This search concerns Cs2O (R-3m) and its band gap. The target is 0.87 eV, with a tolerance of 0.01 eV. The setting to vary is the biaxial strain in the (0001) plane, and the runs use PBEsol in VASP 6.6.1. Calculations are available only at -1.5, 0, +1.5 and +3 %.

The first setting tried is 0 %. The calculation gives 0.93 eV. The first value lies above the target. One run cannot tell which way to move. A second run at -1.5 % gives 0.98 eV. A linear estimate from the last two runs puts the target near +1.8 %. The closest setting that can be used is +1.5 %. The run there gives 0.87 eV. This is within the tolerance of the target. The search stops here.